### A target maximum zone-centre phonon frequency without LO shift sought across crystals that contain nitrogen

Calculations with GFN1-xTB in tblite are used to find, among 11 crystals that contain nitrogen, one whose maximum zone-centre phonon frequency without LO shift equals 501 cm⁻¹ within 30 cm⁻¹. One candidate is calculated at a time.

Values of mean nearest-neighbour distance from earlier calculations are available for all candidates and are shown here.

```
candidate,mean nearest-neighbour distance (Å)
AlB3P2N2 (Cm),1.76
AlB3PN3 (Pmm2),1.56
ZrTi7N8 (C2/m),2.05
Al7As2P3N2 (Imm2),2.25
Al4As2PN (I-4),2.16
YGa5N6 (Cm),1.97
B3AsPN (Cm),1.77
GaIn3AsN3 (Amm2),2.16
Al2Ga3As4N (R3m),2.32
GaB3P2N2 (Cm),1.77
GaB5PN5 (Cm),1.53
```

In earlier results for crystals that contain nitrogen, the maximum zone-centre phonon frequency without LO shift was mostly lower when the mean nearest-neighbour distance was larger. This tendency is used to select among the candidates.

The search starts with GaB5PN5, which gives 1327 cm⁻¹.

To bring the result down, a crystal with a larger mean nearest-neighbour distance is chosen, namely Al7As2P3N2 at 2.25 Å, and it yields 438 cm⁻¹.

Too low, so the search moves to a smaller mean nearest-neighbour distance. Al4As2PN, with 2.16 Å, gives 458 cm⁻¹.

A linear estimate from the last two results places the target near a mean nearest-neighbour distance of 1.97 Å. The closest remaining candidate is YGa5N6, at 1.97 Å, which yields 594 cm⁻¹.

The straight line through the two most recent results reaches the target at a mean nearest-neighbour distance of about 2.10 Å. ZrTi7N8, whose mean nearest-neighbour distance of 2.05 Å is nearest, yields 491 cm⁻¹.

This crystal is the one that was sought, and the search ends here.